**Which biaxial strain in the (010) plane gives FeCoB2 (Pmn2_1) the density I wanted**

I searched for the biaxial strain in the (010) plane at which the density of FeCoB2 (Pmn2_1) comes to 7.452 g/cm³, with a tolerance of 0.010 g/cm³, running MACE-MPA-0 in MACE 0.3.16. My runs are limited to -1.5, -0.75, 0, +0.75 and +1.5 %, with nothing in between.

My first run was at +0.75 %, which gives 7.272 g/cm³. So far the value is too low. We know that stretching a crystal usually lowers its density, so the next setting I tried was 0 %. It gave 7.333 g/cm³.

A straight line through the last two runs reaches the target at about -1.46 %. The nearest setting I can use is -1.5 %, which gives 7.453 g/cm³. That is within the tolerance, so I stopped there.